**Finding a suitable volume per atom among crystals of space group P3m1**

Using PBE+D4 in VASP, we calculate the volume per atom of 8 crystals of space group P3m1 one at a time until one reaches 14.6 Å³, within 0.2 Å³.

The table below lists the mean atomic mass of each candidate, which is already known.

| candidate | mean atomic mass (u) |
|---|---|
| AlBiS3 | 66.43 |
| Cu2SbI | 93.94 |
| Al2GaCu2 | 50.16 |
| Ga3InSe4 | 79.98 |
| CdHgS2 | 94.28 |
| Zn3CdTe4 | 102.37 |
| BiSb5Te5Se | 127.90 |
| AlIn2P3 | 58.26 |

Among crystals of space group P3m1, a higher mean atomic mass has mostly gone together with a larger volume per atom in earlier results, and the search makes use of this.

We begin with AlBiS3, for which the calculation gives 23.6 Å³. As the value is too high, the next candidate should have a lower mean atomic mass. For Al2GaCu2, with 50.16 u, the calculation gives 14.5 Å³. This crystal is therefore the one being looked for, and the search stops.